## Targeting a prescribed maximum zone-centre phonon frequency without LO shift of Sb2Te2Se (single layer) via the biaxial strain in its plane

We determine the biaxial strain in its plane at which the maximum zone-centre phonon frequency without LO shift of Sb2Te2Se (single layer) reaches 182.12 cm⁻¹ within 0.50 cm⁻¹, using PBEsol calculations in VASP. Calculations are available only at the following settings: 0, +0.75, +1.5 and +2.25 %.

Starting at +1.5 %, the calculation returns 179.15 cm⁻¹. Too low. To determine the trend, a second run is made at +2.25 %, yielding 175.76 cm⁻¹. Taking the last two results as linear gives about +0.84 % for the target. The nearest available setting is +0.75 %, with 182.45 cm⁻¹. The target of 182.12 cm⁻¹ is thus reached within tolerance after three runs.

The complete run sequence, in order of execution, is given below.

```
strain (%),"max. phonon at Γ, no LO shift (cm⁻¹)"
1.5,179.15
2.25,175.76
0.75,182.45
```